We look for the pressure that gives BaO (NiAs type) a density of 7.0 g/cm³, within 0.1 g/cm³. Each run is a PBEsol calculation in VASP. Runs were possible at a fixed set of settings only. These were 0, 4, 8, 12 and 16 GPa.

A first calculation at 12 GPa gives 7.2 g/cm³.
It is known that pressure raises the density. With the value too high, the search turns to 8 GPa. The result there is 7.0 g/cm³.
The value is within the tolerance. No further runs are needed.